Finding the biaxial strain in the (001) plane that gives RbKMg2F6 (P4/mmm) the band gap we want

We now use Quantum ESPRESSO and PBEsol to find out at what biaxial strain in the (001) plane the band gap of RbKMg2F6 (P4/mmm) comes to 7.229 eV, allowing a tolerance of 0.010 eV. Each calculation has to use one of the settings listed here: -2.4, -1.6, -0.8 and 0 %.

Our first calculation is at 0 %. The result is 7.152 eV. As the first run was made at an end of the range and fell short, there is just one direction left to explore. Trying −0.8 % gives 7.233 eV. This lies within the tolerance, so the search is finished after two runs. Interpolating between the runs we have made, exactly 7.229 eV corresponds to about −0.760 %.